# Which pressure brings AlAs (zinc blende) to the desired volume per atom

For AlAs (zinc blende), the aim was to find the pressure at which the volume per atom reaches 21.412 Å³, to within 0.030 Å³. The calculations were made with GFN1-xTB in tblite. Please keep in mind that the runs are restricted to 0, 0.5, 1, 1.5 and 2 GPa.

At 0 GPa, the first calculation gave 21.689 Å³. It is known that pressure lowers the volume per atom. As the value was too high, the next run used 0.5 GPa, and the result was 21.551 Å³.

A linear estimate from the last two runs places the target at about 1.00 GPa. I ran the nearest available setting, 1 GPa, and obtained 21.395 Å³. At 1 GPa the value of 21.395 Å³ meets the target of 21.412 Å³, and the search was complete after three runs.